**Finding the biaxial strain in the (001) plane that gives Hf3Ti5N8 (P2/m) a chosen density**

At which biaxial strain in the (001) plane does Hf3Ti5N8 (P2/m) reach a density of 8.55 g/cm³, within 0.02 g/cm³? We answer this with r2SCAN calculations in VASP. Only the settings 0, +1, +2 and +3 % are available for runs.

We start at 0 % and obtain 8.90 g/cm³. Next comes +1 %, chosen because stretching a crystal usually lowers its density and the value so far is too high. This run gives 8.79 g/cm³.

From a straight line through the two latest results, the target should lie near +3.2 %. The closest setting, +3 %, gives 8.56 g/cm³. That is close enough to the target of 8.55 g/cm³, and the search stops here.

The runs described above are listed below in the order they were made.

```
strain (%)  density (g/cm³)
0                      8.90
1                      8.79
3                      8.56
```